## Finding a crystal with a chosen band gap among crystals that contain cadmium

Which of these 11 crystals that contain cadmium has a band gap of 1.532 eV, within 0.090 eV? I calculate the band gap one candidate at a time, with r2SCAN in VASP.

From previous calculations, the candidates have the following formation energies:

```
candidate,structure,formation energy (eV/atom)
ZnCd5O6,P31m,-1.258
ZnCd5SeS5,P31m,-0.807
Cd8TeSe4S3,P3m1,-0.733
CdCu2SnTe4,I-42m,-0.278
CsCdBr3,P6_3/mmc,-1.605
Mg3Zn2Cd3O8,Pmm2,-1.938
MgCdHgTe3,C222,-0.598
CdAu2GeTe4,Amm2,-0.110
CdCu2SnTeSe3,Aem2,-0.398
Al2CdSO3,R-3m,-2.155
Cd2SbBr,R-3m,-0.362
```

For crystals that contain cadmium, I know from earlier results that the band gap is mostly smaller when the formation energy is higher. I pick candidates accordingly.

I begin with Cd8TeSe4S3 and get a band gap of 1.171 eV.

Below target. The next choice is ZnCd5SeS5, with a lower formation energy of -0.807 eV/atom, giving 1.570 eV.

This is the crystal I was looking for.